**Which biaxial strain in the (001) plane gives NiPd2RuGe2 (P-4m2) the density we want**

Goal: find the biaxial strain in the (001) plane at which the density of NiPd2RuGe2 (P-4m2) is 9.90 g/cm³, give or take 0.01 g/cm³. The calculations are done with r2SCAN in the unnamed code. Only a fixed set of settings is available for runs, namely -0.5, 0, +0.5 and +1 %.

Our first run is at -0.5 %, with a result of 10.00 g/cm³. Running 0 % next gives 9.95 g/cm³. The choice of side comes from the fact that stretching a crystal usually lowers its density, and the value before it was too high. A linear estimate based on the last two runs lands at about +0.50 %. The run at the nearest setting, +0.5 %, gives 9.91 g/cm³. With that, the result is inside the tolerance and no further runs are needed.